**Selection among crystals that contain indium by band gap**

Among 12 crystals that contain indium, a crystal is sought whose band gap is 3.675 eV ± 0.100 eV. Candidates are calculated one by one with G0W0@PBE in VASP. The geometries were taken from a prior relaxation with PBEsol.

Values of mean atomic mass, already known for all candidates, are as follows.

\begin{tabular}{lr}
\hline
candidate & mean atomic mass (u) \\
\hline
Al2Ga3InP6 (P-4m2) & 47 \\
AlIn3P4 (P3m1) & 62 \\
AlGaInP3 (P3m1) & 51 \\
YAlGaInN4 (Cm) & 45 \\
AlGaIn2P4 (P3m1) & 56 \\
AlGaIn2S6 (R3) & 52 \\
NaSrIn3P4 (P-43m) & 64 \\
AlGa2In3N6 (P31m) & 50 \\
YScAlInN4 (Pmm2) & 41 \\
In2Si2O7 (C2/m) & 36 \\
Al3InAs2P2 (P-4m2) & 51 \\
AlGaIn2N4 (P-42m) & 48 \\
\hline
\end{tabular}

Earlier results for crystals that contain indium show that those with a higher mean atomic mass mostly have a smaller band gap. This guides the choice of the next candidate.

1. Calculation begins with AlGa2In3N6, which gives 1.113 eV.
2. The result falls short of the target. The next candidate has a lower mean atomic mass: In2Si2O7 (36 u), giving 4.979 eV.
3. From a straight line through the two latest results, the mean atomic mass sought is about 41 u, so YScAlInN4, whose mean atomic mass of 41 u is nearest among those remaining, is calculated next. It gives 2.397 eV.

The search ends without a result. From the results so far and the rule that guided the search, the wanted crystal should have a mean atomic mass between 36 u and 41 u. No untried candidate lies in this range. The closest result is that of YScAlInN4, 2.397 eV.